Calculations with PET-MAD-S 1.6 in UPET 0.3.1 were run one candidate at a time to find which of 15 crystals of three elements gives a longitudinal speed of sound of 6.11 km/s within 0.20 km/s. Earlier calculations had given the following values of mean nearest-neighbour distance for the candidates.

```
candidate,mean nearest-neighbour distance (Å)
K2MgF4 (I4/mmm),2.1689
GaAlN2 (P-4m2),1.9074
ZrHfC2 (P4/mmm),2.3387
Si2Ge3Sn3 (Cm),2.5101
TiAl6W (Cmmm),2.6804
VMoGe4 (Cmme),2.6509
VWGe4 (C2/m),2.6571
YMgAg (P6_3/mmc),2.9629
Al3Ga4P7 (R3m),2.3623
GaInN2 (P4/mmm),2.2298
Si5SnC6 (Pm),1.8987
BaPtPb (P2_13),2.9016
TaWGe (P3m1),2.6427
CuInS2 (P-4m2),2.3566
Al3As2P (Imm2),2.4051
```

Earlier results for crystals of three elements showed that those with a larger mean nearest-neighbour distance mostly had a lower longitudinal speed of sound. This trend was used to choose the next candidate.

The initial candidate, Si5SnC6, yielded a longitudinal speed of sound of 9.98 km/s. With the result too high, the search moved to a larger mean nearest-neighbour distance: Si2Ge3Sn3 (2.5101 Å), which gave 4.36 km/s. A straight-line estimate through the two latest results pointed to a mean nearest-neighbour distance near 2.3197 Å. Among the candidates left, ZrHfC2 (2.3387 Å) was closest. Its result was 6.72 km/s. A straight line through the last two results put the target at a mean nearest-neighbour distance of about 2.3830 Å. Of the remaining candidates, Al3Ga4P7 came nearest (2.3623 Å) and gave 6.53 km/s. The value was above the target. Al3As2P followed, with a larger mean nearest-neighbour distance of 2.4051 Å, and yielded 6.24 km/s. The result met the target of 6.11 km/s within the tolerance, so this was the crystal being sought.